Matching a set effective electron mass within crystals of space group P2_1/m

This section looks for a crystal among 15 crystals of space group P2_1/m whose effective electron mass is 0.54 mₑ, within 0.06 mₑ. Candidates are calculated one after another with rev-vdW-DF2 in VASP.

Listed below is the band gap of the candidates, as found in earlier calculations.

```
candidate  band gap (eV)
Ge4Te2SeS           0.36
PbCSNCl             2.77
Sn2Se3S             0.47
Pb3SeO6             2.04
Sn2SeS              0.63
Ca3SO6              3.49
AgCSN               1.90
SbAsS2I2            1.34
SnPb2O3             0.52
PbSnS2              0.88
Sn3SO6              2.31
PdSeO3              1.02
ZnSnO2              1.12
HfS3                1.03
CrMoO6              1.31
```

Within crystals of space group P2_1/m, earlier results point to a larger effective electron mass for those with a larger band gap, in most cases. This serves as a guide in the search.

1. The search begins with ZnSnO2, which gives 0.43 mₑ.
2. The result falls short of the target. Moving to a larger band gap, the next candidate is SbAsS2I2 (1.34 eV), which gives 0.29 mₑ.
3. This does not fit the rule of thumb: the result for SbAsS2I2 is further from the target, showing that band gap alone does not settle it. The search continues. Since the value is below the target, a candidate with a larger band gap is chosen: AgCSN, at 1.90 eV. Its result is 0.58 mₑ.

Here the search is complete. This is the crystal that matches 0.54 mₑ.